### Which biaxial strain in the (0001) plane gives Ni3Pd3Si2Ge (P-6) the mean nearest-neighbour distance we want?

For Ni3Pd3Si2Ge (P-6), which biaxial strain in the (0001) plane gives a mean nearest-neighbour distance of 2.345 Å, within 0.003 Å? I find out by running SevenNet-0 calculations in SevenNet 0.13.0. Runs are available at -3, -2, -1 and 0 % and at no other setting.

I begin with -1 %, which yields 2.360 Å.

The value so far is too high. Since stretching a crystal usually moves its atoms apart, I know which side to search on, and I try -2 % next. It gives 2.343 Å.

That is within the tolerance, which ends the search.